We seek, among 9 crystals of space group P-42m that contain sulfur, one whose density is 5.193 g/cm³ within 0.200 g/cm³, calculating the density of one candidate at a time with PET-OMat-S+D3(BJ) in UPET 0.3.1.

Candidates and their known mean atomic mass:

<table>
<tr><th>candidate</th><th>mean atomic mass (u)</th></tr>
<tr><td>Au2WS4</td><td>100.86</td></tr>
<tr><td>Hg4TeSe2S</td><td>140.00</td></tr>
<tr><td>Hg4Te2SeS</td><td>146.07</td></tr>
<tr><td>Zn4Te2SeS</td><td>78.47</td></tr>
<tr><td>Mg4Te2SeS</td><td>57.93</td></tr>
<tr><td>Zn4TeSe2S</td><td>72.39</td></tr>
<tr><td>Cd4TeSe2S</td><td>95.91</td></tr>
<tr><td>Ga5CuS8</td><td>47.76</td></tr>
<tr><td>Cd4Te2SeS</td><td>101.98</td></tr>
</table>

Among crystals of space group P-42m that contain sulfur, a higher mean atomic mass has mostly gone with a higher density in earlier results. The choice of candidate follows this trend.

1. First, Hg4Te2SeS. Result: 7.736 g/cm³.
2. Since the last result is too high, the next candidate has a lower mean atomic mass: Cd4TeSe2S, at 95.91 u, giving 5.452 g/cm³.
3. The result exceeds the target. Next: Zn4Te2SeS, whose mean atomic mass is lower (78.47 u). Result: 5.319 g/cm³.

This crystal is the one sought, and the search ends.